Goal: find which of 8 crystals with the bcc structure comes to a transverse speed of sound of 1.4 km/s, within 0.1 km/s. I ran PET-OMAD-S in UPET 0.3.1, one candidate after another. For each candidate, the volume per atom from earlier calculations is as follows.

\begin{tabular}{lr}
\hline
candidate & volume per atom (Å³) \\
\hline
Ba & 58.14 \\
Sb & 25.94 \\
Nb & 17.54 \\
Ta & 17.66 \\
W & 15.71 \\
Mo & 15.33 \\
Tl & 28.49 \\
Cr & 11.10 \\
\hline
\end{tabular}

In earlier results for crystals with the bcc structure, the transverse speed of sound is mostly lower when the volume per atom is larger. This trend guides the choice.

I began with Mo and got 3.0 km/s. To bring the value down I chose Tl, with a larger volume per atom (28.49 Å³). It gives 0.7 km/s. By a straight line through the two latest results, the target lies near a volume per atom of 24.48 Å³. So next is Sb, at 25.94 Å³: 1.4 km/s. That matches the target of 1.4 km/s within the tolerance, so this crystal is the one, found after three runs.